### A target mean nearest-neighbour distance among crystals of space group R-3

Among 12 crystals of space group R-3, we look for a mean nearest-neighbour distance of 1.50 Å, within 0.03 Å. Calculations with r2SCAN in VASP 6.6.1 handle one candidate at a time. The mean atomic mass of each candidate is known in advance, as the table shows:

```json
[
  {"candidate": "LaScB2O6", "mean atomic mass (u)": 30},
  {"candidate": "YScO3", "mean atomic mass (u)": 36},
  {"candidate": "Li2MgC2O6", "mean atomic mass (u)": 14},
  {"candidate": "SnPbB2O6", "mean atomic mass (u)": 44},
  {"candidate": "LaScB2S6", "mean atomic mass (u)": 40},
  {"candidate": "SrSc2FeO6", "mean atomic mass (u)": 33},
  {"candidate": "TiTeH2O6", "mean atomic mass (u)": 27},
  {"candidate": "Sc3AlO6", "mean atomic mass (u)": 26},
  {"candidate": "La2TiZnO6", "mean atomic mass (u)": 49},
  {"candidate": "TiCoO3", "mean atomic mass (u)": 31},
  {"candidate": "LaScB2Se6", "mean atomic mass (u)": 68},
  {"candidate": "C", "mean atomic mass (u)": 12}
]
```

In earlier results for crystals of space group R-3, those with a higher mean atomic mass mostly had a larger mean nearest-neighbour distance. This rule shapes which candidate comes next. The search opens with YScO3. Its mean nearest-neighbour distance is 2.12 Å. The result is too high. The next pick is C, with a lower mean atomic mass of 12 u. It returns 1.49 Å. It lies within the tolerance, so this is the crystal that was sought. The search took two runs.